# GaSe (R3m): biaxial strain in the (0001) plane required for a given volume per atom

The biaxial strain in the (0001) plane at which the volume per atom of GaSe (R3m) equals 24.20 Å³, to within 0.04 Å³, is found by calculations in the unnamed code with PBE+D3(BJ). The set of settings for which results can be obtained is limited to -0.75, 0, +0.75 and +1.5 %.

Starting at +1.5 % gives 24.93 Å³. The value so far is too high. Since stretching a crystal usually gives it more volume, the next run uses 0 %. It gives 24.44 Å³.

From the last two runs, a straight line puts the target near −0.73 %. Taking the closest setting, −0.75 %, gives 24.19 Å³. The deviation from the target 24.20 Å³ is within the tolerance. The search ends here.